Which strain along [001] under uniaxial stress gives SiGe (zinc blende) a minimum direct gap of 1.218 eV? We accept results within 0.020 eV. The calculations use CP2K with PBEsol. Only a fixed set of settings can be used. These are 0, +1.2, +2.4 and +3.6 %.

The first run, at 0 %, gives 1.534 eV.

The first setting lies at the end of the range. Its value is too high. So the search continues on the one side that is left, with +1.2 %. This gives 1.436 eV.

We draw a straight line through the last two results. It meets the target near +3.9 %. We run at +3.6 %, the closest setting, and get 1.215 eV.

This meets the target. The search is over after three runs.